The target is a minimum optical phonon frequency of 28.53 cm⁻¹, with a tolerance of 0.60 cm⁻¹, and the candidates are 10 crystals of space group P6_3/mmc. Their minimum optical phonon frequency is calculated individually with rVV10 in Quantum ESPRESSO.

Values of the mean nearest-neighbour distance are available for every candidate from prior calculations. They are given in the table.

```
candidate  mean nearest-neighbour distance (Å)
NaNbS2                                  2.6024
BN                                      1.4544
CrSe2                                   2.4492
MoSe2                                   2.5681
AlS                                     2.3413
MoTe2                                   2.7747
WTe2                                    2.7771
WS2                                     2.4405
TiS2                                    2.4637
MoS2                                    2.4355
```

In earlier results for crystals of space group P6_3/mmc, the mean nearest-neighbour distance and the minimum optical phonon frequency mostly move in opposite directions, a larger mean nearest-neighbour distance corresponding to a lower minimum optical phonon frequency. This trend directs the search.

The first candidate is TiS2, whose minimum optical phonon frequency comes out as 25.84 cm⁻¹. The result falls short of the target. The next candidate is therefore AlS, whose mean nearest-neighbour distance is smaller at 2.3413 Å. Its result is 28.67 cm⁻¹. This crystal is therefore the one sought, and the search ends.